# Share of Ga replaced by In required for a specified density in GaS (R-3m)

Target: a density of 4.609 g/cm³ for GaS (R-3m), tolerance 0.030 g/cm³. Variable: share of Ga replaced by In. Calculations: r2SCAN+D3(BJ) in VASP. Only the settings 0, 25, 50, 75 and 100 % can be run.

At 0 %, the first result is 3.932 g/cm³.

The first run used an end setting of the range and the result was too low. Only settings on one side remain. The next run uses 50 %, which gives 4.322 g/cm³.

The last step went in the right direction but not far enough. The next run is at 100 %, further on. It gives 4.605 g/cm³.

This is within tolerance of the target, and the search ends.